### Tuning the strain normal to the plane of MgZnCd4S6 (P3m1) by biaxial strain in the (10-10) plane

Task: find the biaxial strain in the (10-10) plane at which the strain normal to the plane of MgZnCd4S6 (P3m1) reaches -1.122 %, within 0.300 %. Calculations with PBEsol in VASP 6.6.1 answer this. Permitted settings for the runs are -2.4, -1.2, +1.2 and +2.4 %. Intermediate values are not available.

The search begins at -1.2 %, with a result of 1.356 %. The value is too high. Since a crystal that is stretched in a plane usually gets thinner across it, the next run uses +2.4 %, which gives -2.617 %. A straight-line estimate gives about +1.0 %. The nearest setting, +1.2 %, yields -1.326 %. With this result inside the tolerance, the search ends. It took three runs.